The aim is to find, among 11 crystals of space group R3m, one with an effective electron mass of 0.257 mₑ to within 0.030 mₑ. Candidates are calculated one after another using WC in Quantum ESPRESSO. The crystal structures were relaxed beforehand with PBEsol.

Values of the band gap, taken from earlier calculations, are shown for every candidate in the table.

```
candidate  band gap (eV)
Si4SnC5             0.71
MgZnSe2             1.53
B12SbP              2.55
K4HgAsP             0.86
MgScGaO4            3.20
AlInAs2             0.44
MnNiAs2O6           0.56
LuScO3              3.07
ScGaO3              2.05
ScInO3              2.20
InAlSb2             0.34
```

For crystals of space group R3m, earlier results indicate that the effective electron mass is mostly larger where the band gap is larger. This trend guides the choice.

For the first candidate, LuScO3, the effective electron mass comes out as 0.898 mₑ. Because the last result is too high, AlInAs2 is chosen next for its smaller band gap, 0.44 eV. It yields 0.038 mₑ. A linear estimate puts the target at a band gap of about 1.11 eV. Of the remaining crystals, K4HgAsP is nearest, at 0.86 eV, and it yields 0.273 mₑ. Since its value falls within the tolerance, this crystal is the one sought.